Fermi velocity among crystals of space group P2/m

Which of 12 crystals of space group P2/m has a Fermi velocity of 2.647 ×10⁵ m/s, within a tolerance of 0.200 ×10⁵ m/s? To answer this, the Fermi velocity is computed for each candidate in turn with PBE in VASP.

The table below lists the mean nearest-neighbour distance of every candidate, taken from earlier calculations.

```json
[
  {"candidate": "NiPtRu2", "mean nearest-neighbour distance (Å)": 2.67},
  {"candidate": "CoNiCu2", "mean nearest-neighbour distance (Å)": 2.46},
  {"candidate": "MnFe2Co", "mean nearest-neighbour distance (Å)": 2.44},
  {"candidate": "CoNi2Pt", "mean nearest-neighbour distance (Å)": 2.58},
  {"candidate": "TaNbRe2", "mean nearest-neighbour distance (Å)": 2.75},
  {"candidate": "Al3Pt", "mean nearest-neighbour distance (Å)": 2.56},
  {"candidate": "ZrVMo2", "mean nearest-neighbour distance (Å)": 2.69},
  {"candidate": "CoCu2Ag", "mean nearest-neighbour distance (Å)": 2.62},
  {"candidate": "TaW2Mo", "mean nearest-neighbour distance (Å)": 2.76},
  {"candidate": "NbVW2", "mean nearest-neighbour distance (Å)": 2.72},
  {"candidate": "Cu2AgIr", "mean nearest-neighbour distance (Å)": 2.68},
  {"candidate": "TaW3", "mean nearest-neighbour distance (Å)": 2.77}
]
```

The choice of candidates rests on earlier findings for crystals of space group P2/m, according to which their mean nearest-neighbour distances and Fermi velocities mostly increase together. Starting with TaW2Mo, the calculated Fermi velocity amounts to 7.504 ×10⁵ m/s. Because this value is above the target, the next calculation concerns CoNiCu2, whose mean nearest-neighbour distance is smaller, at 2.46 Å. It returns 2.596 ×10⁵ m/s. The result matches the target of 2.647 ×10⁵ m/s, so this crystal is the one sought, found after two runs.